### Finding the biaxial strain in the (110) plane that gives Al2NiCu (P4/mmm) a target Fermi velocity

The study seeks the biaxial strain in the (110) plane at which Al2NiCu (P4/mmm) has a Fermi velocity of 8.70 ×10⁵ m/s, within 0.03 ×10⁵ m/s. We run PBE in Elk to find it. Runs are available at -4.5, -3, -1.5 and 0 % and at no other setting.

Our first run uses 0 % and returns 9.20 ×10⁵ m/s. The opening run at the edge of the range returns a value above the target. That leaves settings on one side only, and −3 % comes next, with a result of 9.03 ×10⁵ m/s.

The last step goes the right way but not far enough, so we continue to −4.5 %. It gives 8.70 ×10⁵ m/s. This falls inside the tolerance, and no further run is needed.